The question for this entry: at which biaxial strain in the (110) plane does the strain normal to the plane of Sr2VO4 (I4/mmm) reach -0.509 %, within 0.100 %? We answer it with PET-OMat-S calculations in UPET 0.3.1. Runs are possible only at -1.5, -0.75, +0.75 and +1.5 %.

Our first setting is +1.5 %. It gives -1.012 %.

The current result is too low. It helps to recall that a crystal that is stretched in a plane usually gets thinner across it. Following that, we moved to +0.75 %, with a result of -0.512 %. The result lies within the tolerance, and we stop the search at this point.